It is asked at which pressure the lattice parameter b of Cs2Pb2I3Br3 (Pmmm) reaches 6.115 Å, within 0.009 Å. The question is answered by calculations with r2SCAN in the unnamed plane-wave code. The settings open to calculation are restricted to 0, 0.5, 1 and 2 GPa.

A value of 6.066 Å results from the first run, at 1 GPa. Because the current result is too low and pressure usually shortens the lattice parameters, the search proceeds to 0 GPa. The value found there is 6.165 Å. If the last two runs are joined by a straight line, the target is reached at about 0.51 GPa. The nearest setting that can be used is 0.5 GPa, where the value is 6.112 Å. With this result the target of 6.115 Å is reached within the tolerance, and the search is ended.